## Target volume per atom of CaMg9Co2 (P6/mmm): scan over strain along [1-100] under uniaxial stress

Calculations with PBEsol in VASP were run for CaMg9Co2 (P6/mmm) to find the strain along [1-100] under uniaxial stress giving a volume per atom of 21.95 Å³, within 0.01 Å³. The available settings were -1.6, -0.8, 0, +0.8 and +1.6 %, and no runs were made at other values.

A first run was made at 0 %. It gave 22.02 Å³. Because stretching a crystal usually gives it more volume, a value that was too high pointed towards -0.8 %. The run at -0.8 % gave 21.99 Å³. From the last two runs, a linear estimate placed the target near -1.87 %. We used the closest available setting, -1.6 %, and obtained 21.95 Å³. The value fell within the tolerance around the target of 21.95 Å³, which ended the search.